For GaIn3O6 (R3), the biaxial strain in the (11-20) plane giving an in-plane stress of 2.900 GPa, with a tolerance of 0.700 GPa, was searched for. The calculations were carried out at the PET-MAD-S 1.6 level using UPET. No runs can be carried out except at -2.4, -1.2, +1.2 and +2.4 %.

The search was started at -2.4 %. The result was -7.359 GPa. So far the result is too low. It is known that more stretching needs more tensile stress. Accordingly, -1.2 % is chosen as the next setting, and -3.547 GPa is obtained. A straight line through the last two runs reaches the target at about +0.8 %. The nearest available setting, +1.2 %, was used next and gave 3.155 GPa. This lies within the tolerance, and the search is ended.